Searching crystals of space group P2_1/c for a target minimum direct gap

We search 13 crystals of space group P2_1/c for one with a minimum direct gap of 1.2 eV within 0.1 eV, calculating the minimum direct gap with PBE in GPAW 26.7.0 for one candidate at a time.

We collect the formation energy of the candidates, taken from earlier calculations, in the following table.

```
candidate,formation energy (eV/atom)
ZrHfO4,-3.43
SnSe2O6,-1.04
SiPSe3,-0.02
WO3,-2.16
Cs2Se,-1.07
HfSnO4,-2.51
PbPSe3,-0.33
SrBeS4,-0.77
GePSe3,-0.14
SnPSe3,-0.25
Rb2BaSrBr6,-2.11
ZnP2,-0.27
Na2ZnS2,-1.00
```

The choice follows a trend from earlier results for crystals of space group P2_1/c: those with a higher formation energy mostly show a smaller minimum direct gap.

We start with ZnP2, whose minimum direct gap comes out at 0.7 eV. The value falls short of the target, and we choose SrBeS4, whose formation energy is lower at −0.77 eV/atom. It gives 1.2 eV. The result identifies this crystal as the one sought.